Task: find the strain along [0001] under uniaxial stress at which LuZn3As2P (P-6m2) has a volume per atom of 24.41 Å³, give or take 0.02 Å³. Each run uses PET-OMAD-S in UPET. Bear in mind that the runs are limited to -1, -0.5, 0, +0.5 and +1 %.

Run one, at +1 %, returns 24.69 Å³. The current value is too high. It is known that stretching a crystal usually gives it more volume. This points towards 0 %, which gives 24.50 Å³. On a straight line through the last two results, the target lies at about -0.47 %. At -0.5 %, the nearest available setting, we get 24.41 Å³. The target is met, so the search finishes.